# The biaxial strain in the (0001) plane at which MnFeCo3Ni3 (R-3m) reaches a given maximum atomic spin moment

At what biaxial strain in the (0001) plane does the maximum atomic spin moment of MnFeCo3Ni3 (R-3m) come to 2.740 μB, within 0.004 μB? This is answered by calculations with PBEsol, carried out in VASP 6.6.1. The settings covered by the runs are -0.8, 0, +0.8 and +1.6 %. No other settings can be checked with this data.

The first setting tried is 0 %, and the result is 2.712 μB. That is too low, but one result alone does not tell which way to move. So the next run is at -0.8 %, which gives 2.676 μB.

The last two runs define a straight line that meets the target at about +0.62 %. The nearest setting available is +0.8 %, where the calculation gives 2.740 μB. This is within the tolerance, and the search ends after three runs.